The share of Se replaced by S at which the mean nearest-neighbour distance of Na6ZnSe4 (P6_3mc) reaches 2.7372 Å within 0.0060 Å is sought. It is determined by PET-OMat-S calculations with UPET 0.3.1. Runs are restricted to 0, 25, 50, 87.5 and 100 %, and no other settings can be used.

The calculation at 50 % yields 2.6592 Å. Since the result is too low and one run does not show the direction, 87.5 % is tried next. The result is 2.6302 Å. Going the other way, a run at 25 % gives 2.6783 Å. Continuing in the same direction, a run at 0 % gives 2.7336 Å. This result lies within the tolerance of the target value, so no further runs were made.